Calculations with PBE, run in GPAW 26.7.0, were used to find the biaxial strain in the (0001) plane that brings the minimum direct gap of SiGe (P3m1) to 0.45 eV, allowing a deviation of 0.02 eV. Calculations for this entry are available only at -0.8, 0, +0.8 and +1.6 %.

The first run, at 0 %, gives 0.39 eV. The value lies below the target. With only one point it is unclear in which direction to move, so the next run is at +1.6 %. It gives 0.17 eV. Taking a straight line through the previous two runs, the target falls at about −0.44 %, and the closest setting that can be used, −0.8 %, produces 0.50 eV. No available setting reaches the target of 0.45 eV within the tolerance. It falls between the results of the neighbours −0.8 % and 0 %, of which −0.8 %, with 0.50 eV, is the closer. Joining the two results with a straight line puts the target at approximately −0.44 %.